## Finding the biaxial strain in the (0001) plane at which GeC5 (P3m1) reaches a target volume per atom

The task is to find the biaxial strain in the (0001) plane at which GeC5 (P3m1) has a volume per atom of 7.56 Å³, to within 0.03 Å³. Calculations with r2SCAN, performed in GPAW 26.7.0, provide the answer. Only the settings -1.2, 0, +1.2 and +2.4 % can be used in the calculations.

The run at 0 % serves as a starting point and gives 7.72 Å³. It is known that stretching a crystal usually gives it more volume. With the present value too high, the search therefore continues with −1.2 %, and the result is 7.56 Å³. Since this is within the tolerance, the search is complete.